Which of 9 films with (001) faces has an electron affinity of 3.933 eV, within 0.080 eV? We calculate the electron affinity for one candidate at a time, with r2SCAN in VASP. Here is the band gap of each candidate, as found in earlier calculations.

| candidate | crystal structure | film | band gap (eV) |
|---|---|---|---|
| TlCl(001) | rock salt | 19.0 Å | 3.2 |
| Cu2S(001) | P4_32_12 | 7.8 Å | 1.2 |
| InAs(001) | Pa-3 | 11.3 Å | 0.6 |
| TiO2(001) | rutile | 4.4 Å | 1.7 |
| RhSbS(001) | P2_13 | 9.0 Å | 0.3 |
| AuO(001) | C2/c | 5.1 Å | 0.3 |
| MoPbO4(001) | I4_1/a | 6.0 Å | 3.4 |
| TaInO4(001) | P2/c | 10.3 Å | 3.3 |
| NaIO4(001) | I4_1/a | 5.9 Å | 3.1 |

Among films with (001) faces, a larger band gap mostly goes with a smaller electron affinity, according to earlier results. This helps us choose. Starting with NaIO4(001), we get an electron affinity of 5.526 eV. That is too high, so the next crystal should have a larger band gap: MoPbO4(001), with 3.4 eV. It gives 3.947 eV. That matches 3.933 eV closely enough, and we have found our crystal.